Which biaxial strain in the (11-20) plane brings the electronic permittivity of SiC (P6_3mc) to 7.30, give or take 0.01? The answer comes from PBEsol calculations in Quantum ESPRESSO 7.5. Results are available for -1, 0, +1 and +2 %, and nowhere in between.

Starting at +1 % gives a value of 7.24.

At this point the value is too low. To find out which way to go, a run at −1 % is added, and it gives 7.15.

By a linear estimate from the last two runs, the target lies at about +2.3 %. Running at +2 %, the nearest available setting, gives 7.30.

That result is close enough to 7.30, and the search stops after three runs.